# Biaxial strain in the (001) plane as a means of adjusting the strain normal to the plane of NiPd2PtSi4 (Pm)

The question was at which biaxial strain in the (001) plane the strain normal to the plane of NiPd2PtSi4 (Pm) comes to 1.137 %, within 0.200 %. We answered it with PBE calculations in CP2K. Only the settings -2, -1, +1 and +2 % can be computed.

We started at +1 % and obtained −1.028 %. So far the result is too low. It is known that a crystal that is stretched in a plane usually gets thinner across it. The search therefore moves to −1 %. There the value is 1.119 %. This lies within the tolerance of the target value. No further runs are needed.